Effective hole mass among crystals of four elements

Which of 11 crystals of four elements has an effective hole mass of 0.806 mₑ, within 0.060 mₑ? The effective hole mass is calculated with PBE in SIESTA 5.4.2, one candidate at a time. The structures used here had been relaxed with PBEsol in a previous step. The table below lists the band gap of each candidate from earlier calculations.

```
candidate    structure  band gap (eV)
TiSnPb2O6       P2_1/c           1.55
LuAlGa2O6           R3           3.15
Ca4BiSbO          I4mm           0.88
CdPbSeS            R3m           0.99
SrZr2PbO6         Pmm2           3.39
ScCdSbS4           I-4           0.95
LaLu2YO6        P4/mmm           1.10
Zr2HfGeO8         Pmmm           1.32
Zr2SnPbO8         Cmm2           1.30
CdSnSeS            R3m           0.61
Na3Li3I2Cl4       P2/m           3.13
```

The choice is guided by earlier results for crystals of four elements, in which a larger band gap mostly coincides with a larger effective hole mass.

The search begins with CdPbSeS. Its effective hole mass is 0.552 mₑ. Being below the target, this calls for a larger band gap. Zr2SnPbO8, at 1.30 eV, gives 1.813 mₑ. A straight line through the last two results puts the target at a band gap of about 1.05 eV. Of the remaining candidates, LaLu2YO6 comes nearest (1.10 eV) and gives 0.818 mₑ. This crystal meets the target of 0.806 mₑ within the tolerance, and the search stops.